The question to be answered is which of 11 crystals that contain zinc has a formation energy of -0.514 eV/atom, within 0.100 eV/atom. The formation energy is calculated for one candidate at a time with PBE+D4 in CP2K. The table below lists the mean nearest-neighbour distance of the candidates, taken from earlier calculations.

```
candidate    structure  mean nearest-neighbour distance (Å)
MgZn2Se3         I-4m2                               2.4871
CaZn5            F-43m                               2.7965
ZnHg3            Fm-3m                               3.0934
Mg3ZnO4          P-6m2                               2.0191
Mg5ZnO6           Cmmm                               2.1242
MgZnO2             R3m                               1.9929
Zn5HgTe4Se2       P3m1                               2.5745
ZnHgS2           P-4m2                               2.4023
Zn3CdS4           Amm2                               2.3484
ZnHg3           I4/mmm                               3.1267
ZnCd3Te2S2        Cmm2                               2.5246
```

The selection is guided by earlier results for crystals that contain zinc, in which a larger mean nearest-neighbour distance mostly accompanies a higher formation energy.

The search is begun with ZnHg3 (I4/mmm), for which 0.100 eV/atom is obtained.

As the result is too high, CaZn5 is taken next, its mean nearest-neighbour distance of 2.7965 Å being smaller. The calculation gives -0.074 eV/atom.

This is too high, so a crystal with a smaller mean nearest-neighbour distance is taken next: Zn5HgTe4Se2, whose mean nearest-neighbour distance is 2.5745 Å. It gives -0.387 eV/atom.

If the last two results are joined by a straight line, the target corresponds to a mean nearest-neighbour distance of roughly 2.4844 Å. Among those not yet calculated, MgZn2Se3 (2.4871 Å) is nearest, and the result is -0.858 eV/atom.

The linear estimate from the last two results is a mean nearest-neighbour distance of about 2.5509 Å. Since ZnCd3Te2S2, at 2.5246 Å, is the closest candidate remaining, it is calculated next, giving -0.536 eV/atom.

This result is within the tolerance of the target, so the search among the crystals is complete.